Young's modulus of Rh (fcc) as a function of pressure

The aim is to find the pressure for which Rh (fcc) has a Young's modulus of 466.96 GPa, with a tolerance of 5.00 GPa. Each run is a calculation with PBEsol in VASP 6.6.1. Calculations are available only at the following settings: 0, 5, 10, 15 and 20 GPa.

The first run, at 15 GPa, gives 518.54 GPa. This value is too high. With only one run we cannot tell in which direction to move, so we try 5 GPa next and get 466.91 GPa. With this result the target of 466.96 GPa is met, and the search ends. Interpolation between the runs places an exact 466.96 GPa at about 5.01 GPa.